We set out to find which thickness of a film with (001) faces gives LiMgN (Pnma) a band gap of 0.16 eV, within 0.02 eV, by calculating with PBEsol in Quantum ESPRESSO. Any answer has to come from a short list, since runs are available at 5, 7.5, 10 and 12.5 Å and nowhere in between.

Starting at 5 Å, we obtain 0.00 eV.

The search began at an extreme setting, and the result came out too low. That leaves settings on one side only. Trying 10 Å next gives 0.44 eV.

The target lies between the results at 5 Å and 10 Å, so the next run is at 7.5 Å, between the two. It gives 0.17 eV.

That lies within the tolerance, and no further runs are needed.